Using VASP 6.6.1 with r2SCAN, the Grüneisen parameter is calculated for one candidate at a time, to find which of 11 crystals that contain copper has a value of 1.56, within 0.02. For each candidate, the bulk modulus has been calculated before, and the values are given in the table below.

```
candidate             bulk modulus (GPa)
Cu2HgSiSe4 (I-42m)                    67
InCuSe2 (I-42d)                       62
InCu3 (Cu3Au type)                   130
Cu2HgSiS4 (I-42m)                     81
Ca2CuO3 (Immm)                       125
Cu2HgSiTe4 (I-42m)                    53
SrCuO2 (P4/mmm)                      124
Al2Cu (antifluorite)                 107
Sr2CuO3 (Immm)                       108
GaInCu2Se4 (I-4)                      64
Cu3AsSe4 (P-43m)                      69
```

Previous results for crystals that contain copper indicate that the Grüneisen parameter is mostly larger where the bulk modulus is higher. This relation guided the search.

1. The first candidate is Sr2CuO3, and its Grüneisen parameter comes out as 1.51.
2. The value is too low. The next choice is therefore Ca2CuO3, which has a higher bulk modulus of 125 GPa, and its result is 1.56.

With this value inside the tolerance, this crystal is the one that was looked for.